For NbN (rock salt), which pressure gives a volume per atom of 10.91 Å³? A result within 0.02 Å³ counts. We find out with r2SCAN in VASP. The calculations can be done at 0, 2.5, 5, 7.5 and 10 GPa. No other settings are available.

The first try is at 0 GPa, and it gives 11.01 Å³.

With the value too high, we look to what we know: pressure lowers the volume per atom. This points to 2.5 GPa, which gives 10.92 Å³.

Good, that is within the tolerance. No more runs are needed.